This search identifies, among 11 crystals that contain manganese, a crystal whose maximum lasting d-shell moment equals 4.211 μB within 0.200 μB, calculating one candidate at a time (PBEsol+DMFT, w2dynamics). Before these calculations, each structure was relaxed with r2SCAN. DMFT describes the paramagnet at 600 K.

From earlier calculations, the candidates have the following maximum instantaneous d-shell moments:

| candidate | max. instantaneous moment of a d shell (μB) |
|---|---|
| Mn3Al2Re (Amm2) | 2.12 |
| MnPt3 (Cu3Au type) | 4.07 |
| Mn2AlAgO4 (I-42m) | 4.84 |
| MnCd2Re5Ge4 (Cmmm) | 3.34 |
| Mn2AlCo (F-43m) | 3.42 |
| MnNiF6 (R-3) | 3.08 |
| KMnCuCl6 (P312) | 4.23 |
| MnPtO2 (R-3m) | 3.99 |
| Mn2Al (I4/mcm) | 2.15 |
| MnSe (zinc blende) | 4.83 |
| La2MnGaO6 (R-3) | 3.92 |

Guided by earlier results, in which crystals that contain manganese with a larger maximum instantaneous d-shell moment mostly show a larger maximum lasting d-shell moment, the search proceeds accordingly.

1. We start with MnPt3, whose maximum lasting d-shell moment comes out as 3.965 μB.
2. Too low. A larger maximum instantaneous d-shell moment is needed, so KMnCuCl6 (maximum instantaneous d-shell moment 4.23 μB) is calculated, giving 4.134 μB.

With this result, the crystal matching 4.211 μB is found.